### Finding the biaxial strain in the (0001) plane at which Al3AsP2 (P-3m1) reaches a target density

The aim of this numerical experiment is to find the biaxial strain in the (0001) plane at which the density of Al3AsP2 (P-3m1) reaches 3.54 g/cm³, within 0.01 g/cm³, using PBEsol calculations in GPAW. The setup permits computations at 0, +1, +2 and +3 %, and no further settings are included in the series.

Starting at 0 %, we obtain 3.61 g/cm³. As the current result is too high and stretching a crystal usually lowers its density, the search continues on the side this indicates, with +2 %. That run gives 3.54 g/cm³. At +2 % the result of 3.54 g/cm³ satisfies the target of 3.54 g/cm³, and no further runs are needed. In total, two runs were made.